**Selecting one of the films with (11-20) faces that contain sulfur by electron affinity**

The aim was to find, among 8 films with (11-20) faces that contain sulfur, one whose electron affinity is 2.482 eV to within 0.090 eV. I used r2SCAN in the unnamed code and calculated one candidate at a time. The table below lists the band gap of each candidate, taken from earlier calculations.

```
candidate           crystal structure   film  band gap (eV)
CuSiAsS(11-20)                    R3m  7.5 Å            0.7
Be4CdSe2S3(11-20)                 R3m  5.4 Å            2.9
CdHgTeS(11-20)                    R3m  4.4 Å            1.9
Zn4SeS3(11-20)                   P3m1  5.7 Å            3.1
Cd3Hg2Se2S3(11-20)                R3m  8.6 Å            1.4
Cd4TeS3(11-20)                   R-3m  7.8 Å            0.6
Zn2SeS(11-20)                    P3m1  3.9 Å            3.4
Ca2SF2(11-20)                   P-3m1  9.7 Å            3.6
```

I relied on a trend seen in earlier results for films with (11-20) faces that contain sulfur: where the band gap is larger, the electron affinity mostly falls.

My first calculation was for CdHgTeS(11-20). The result is 3.819 eV. Too high, so I looked for a larger band gap and took Zn4SeS3(11-20) (3.1 eV). The result is 3.229 eV. The result lies above the target, so the next candidate was Ca2SF2(11-20), with a larger band gap of 3.6 eV. Its result is 1.217 eV. The linear estimate from the last two results is a band gap of about 3.3 eV. Among the remaining crystals, Zn2SeS(11-20) with 3.4 eV is nearest, and its result is 2.958 eV. Outcome of the search: no crystal found. Judging from the results and the rule I followed, the band gap of the wanted crystal should lie between 3.4 eV and 3.6 eV, yet no remaining candidate has a value there. Closest result: Zn2SeS(11-20), 2.958 eV.